We look for the crystal among 12 crystals that contain antimony whose density is 6.672 g/cm³, within 0.080 g/cm³, and calculate the density of one candidate at a time with optB88-vdW in CP2K.

The known mean atomic mass of the candidates is collected in the following table.

\begin{tabular}{lrr}
\hline
candidate & structure & mean atomic mass (u) \\
\hline
AlInSbN & P3m1 & 69 \\
GaIn2Sb2As & P3m1 & 103 \\
GeSnSb4Te4Se4 & Cm & 107 \\
In4SbAs2P & Amm2 & 95 \\
Y4Sb2S3 & P-6m2 & 77 \\
AlSb & zinc blende & 74 \\
Ga4BiSb3 & P-43m & 107 \\
In8SbAs6P & Cm & 95 \\
Sc2AlSb3 & P-6m2 & 80 \\
BiSbTe2O2 & Cmmm & 103 \\
Bi3SbTe3SeS2 & Cm & 127 \\
LaGaPd2Sb & P4/nmm & 109 \\
\hline
\end{tabular}

The search draws on a trend among crystals that contain antimony: in earlier results, those with a higher mean atomic mass mostly show a higher density. First in line is GeSnSb4Te4Se4, with a calculated density of 5.744 g/cm³. To raise the result, the next candidate is Bi3SbTe3SeS2, whose mean atomic mass of 127 u is higher. It gives 6.633 g/cm³. This meets the target of 6.672 g/cm³, so this crystal is the one sought.